## Biaxial strain in the (100) plane and the volume per atom of Fe3Co2Pd5 (C2/m)

We seek the biaxial strain in the (100) plane at which Fe3Co2Pd5 (C2/m) has a volume per atom of 13.145 Å³, within 0.020 Å³. The answer comes from EAM calculations in LAMMPS. Only the settings -0.8, 0, +0.8 and +1.6 % are available for runs.

We start at +1.6 %. The result is 13.503 Å³. The value so far is too high. It is known that stretching a crystal usually gives it more volume. The next run therefore used 0 % and gave 13.265 Å³.

A straight line through the last two runs reaches the target at about -0.81 %. The nearest available setting is -0.8 %. It gives 13.154 Å³. This meets the target of 13.145 Å³ within the tolerance. The search ends after three runs.